I want to find the biaxial strain in the (100) plane at which the volume per atom of Ti2TaAl3 (Pmmm) reaches 16.19 Å³, within 0.04 Å³, using PBEsol calculations in VASP 6.6.1. Runs are possible at 0, +1, +2 and +3 % and at no other setting.

First setting tried: 0 %. Result: 15.95 Å³.

Result is too low. From physics, stretching a crystal usually gives it more volume. Next I ran +1 %, and it gave 16.19 Å³. This is within tolerance, so the search ends after two runs.